The aim is to find, among 12 crystals of four elements, one with a Debye temperature of 646 K within 20 K. Candidates are calculated one by one using PET-OMAD-S in UPET. The candidates and their mean nearest-neighbour distance, as found in earlier calculations, are as follows.

| candidate | structure | mean nearest-neighbour distance (Å) |
|---|---|---|
| Na3YIn2S6 | C2/m | 2.698 |
| Sc3Ga2InN6 | C2/c | 2.164 |
| Mg8Te3Se4S | R-3m | 2.768 |
| NbW2Si4Ge2 | C2/m | 2.615 |
| HfTaNb4N6 | Amm2 | 2.184 |
| Y3Mg3CuAg2 | Amm2 | 2.828 |
| Li2AlGaTe4 | I-4 | 2.649 |
| CsK3I2Cl2 | I4/mmm | 3.374 |
| Sr5CaBi2N2 | I4/mmm | 2.746 |
| Ti2VCN2 | P3m1 | 2.072 |
| GaInSeS | Pm | 2.474 |
| HfTi2MoC4 | C2/m | 2.156 |

The choice of candidate is guided by earlier results for crystals of four elements: in these, the mean nearest-neighbour distance and Debye temperature mostly move in opposite directions, so a larger mean nearest-neighbour distance points to a lower Debye temperature.

The search starts with Y3Mg3CuAg2. Its Debye temperature comes out at 236 K.

As the value falls short of the target, a crystal with a smaller mean nearest-neighbour distance is chosen next. This is HfTi2MoC4, at 2.156 Å, and the result is 656 K.

This crystal meets the target of 646 K, which concludes the search after two runs.